This memo sets out a search among 9 crystals that contain fluorine for a band gap of 4.70 eV within 0.30 eV, calculating one candidate at a time with mBJ in VASP. All structures were first relaxed at the PBEsol level. The following table gives the known mean atomic mass for every candidate.

```
candidate,mean atomic mass (u)
Li2TiF6 (P4_2/mnm),19.53
HgF2 (rutile),79.53
CaMg3F8 (Pm-3m),22.08
Sn2OF5 (C2/m),43.55
Rb4SrMgZn2F12 (I4/mmm),40.63
Mg2FeNiF8 (Immm),26.26
Cs2MnF4 (I4/mmm),56.68
MgNiF4 (Cmmm),26.50
KBe2BO3F2 (R32),17.10
```

Earlier results for crystals that contain fluorine show that those with a higher mean atomic mass mostly have a smaller band gap. This guides the choice of candidates.

KBe2BO3F2 was calculated first and gives 10.12 eV. The value exceeds the target. We therefore moved to Cs2MnF4, whose mean atomic mass is higher at 56.68 u, and obtained 4.86 eV. This is the crystal sought, and the search ends after two runs.